## Finding the pressure at which Hf3TiO8 (P2/m) reaches a target band gap

Exercise: at which pressure does the band gap of Hf3TiO8 (P2/m) reach 4.561 eV, within 0.010 eV? Calculations with GLLB-SC in GPAW answer this. The structures had been relaxed beforehand with a different method, r2SCAN. We may compute the crystal at 0, 1.5, 3 and 6 GPa and at no other setting.

Start at 0 GPa: the result is 4.467 eV.

Too low already at the end setting: this leaves only the settings on one side. Trying 1.5 GPa next gives 4.501 eV.

A linear estimate gives about 4.1 GPa. The nearest setting that can be run is 3 GPa. It gives 4.531 eV.

The last step went the right way but not far enough, so the next run is at 6 GPa, further on. It gives 4.594 eV.

Result: no setting found. The neighbours 3 GPa and 6 GPa bracket 4.561 eV, both outside the tolerance, and 3 GPa comes closer, at 4.531 eV. Interpolating linearly, 4.561 eV would be reached at about 4.4 GPa.